We want the biaxial strain in the (001) plane at which NbCr2MoN2 (P4mm) has a volume per atom of 11.19 Å³, within 0.01 Å³. To find it, runs are made with SevenNet-l3i5 in SevenNet 0.13.0. The choice of settings is limited to -1.5, -1, -0.5 and 0 %, and no further values can be calculated.

A first calculation at −1 % yields 11.08 Å³.

The value so far is too low. Since stretching a crystal usually gives it more volume, the next setting to try is −0.5 %, which gives 11.14 Å³.

Drawing a straight line through the last two results, we expect the target at about −0.08 %. The nearest setting we can use is 0 %. It gives 11.19 Å³.

The result falls within the tolerance, so no further runs are needed. In all, three runs were made.